Screening crystals of space group R3m by effective electron mass

Among 14 crystals of space group R3m, we want one whose effective electron mass is 0.695 mₑ, within 0.020 mₑ. The effective electron mass is calculated for each candidate in turn, with PBE+D3(BJ) in VASP 6.6.1.

For each candidate, the minimum direct gap from earlier calculations is listed below.

| candidate | minimum direct gap (eV) |
|---|---|
| Mg2AsI | 0.81 |
| W4Se7S | 1.34 |
| Al2AsP | 2.23 |
| AgAuCl2O8 | 1.34 |
| LiPNF | 2.17 |
| BaSiN2 | 1.09 |
| LiSbNF | 2.16 |
| TaSbC2 | 1.47 |
| LiInNF | 0.90 |
| SnPbP2 | 0.73 |
| LiScH2F2 | 3.08 |
| In2PBr | 1.22 |
| InBi2SbSe6 | 0.32 |
| LiInH2F2 | 2.82 |

Earlier results for crystals of space group R3m show that a larger minimum direct gap mostly goes with a larger effective electron mass. We use that to guide the choice.

The first candidate is LiScH2F2, and its effective electron mass comes out at 3.681 mₑ.

The result is above target, so a smaller minimum direct gap is called for. InBi2SbSe6 has 0.32 eV and comes out at 0.197 mₑ.

A straight line through the last two results puts the target at a minimum direct gap of about 0.71 eV. Of the crystals left, SnPbP2 comes nearest, at 0.73 eV, and it gives 0.389 mₑ.

The result is below target, so a larger minimum direct gap is called for. BaSiN2 has 1.09 eV and comes out at 0.242 mₑ.

Against the rule of thumb, BaSiN2 ends up further from the target. Minimum direct gap is only part of the picture, so the search goes on. Since the value is too low, we try TaSbC2, which has a larger minimum direct gap of 1.47 eV. Result: 0.500 mₑ.

Too low. Next is LiSbNF, whose minimum direct gap is larger at 2.16 eV, and it gives 0.705 mₑ.

This crystal fits the requirement, which wraps up the search after six runs.